The aim of this part was to find the shear strain between [11-20] and [1-100] at which the band gap of Mg2NCl (R-3m) reached 2.341 eV, within 0.008 eV. To answer this, calculations were run with PBEsol in VASP. Because runs were possible at 0, +1.5, +3 and +4.5 % only, the search was restricted to this set of settings.

The first setting tried was 0 %, and the result was 2.361 eV. With the first result too high at the outermost setting, only one direction was left to search. I then ran +3 %, and it gave 2.274 eV. Since the target fell between the values at 0 % and +3 %, I chose +1.5 %, which lies between them. This gave 2.320 eV. No setting met the tolerance. Neighbouring settings 0 % and +1.5 % gave results on either side of 2.341 eV, yet both were too far from it. Of the two, 0 % came closest with 2.361 eV. Interpolating linearly between them gave an estimate of about +0.7 %.

The runs were recorded in the table below in the same order as they were made.

| strain (%) | band gap (eV) |
|---|---|
| 0 | 2.361 |
| 3 | 2.274 |
| 1.5 | 2.320 |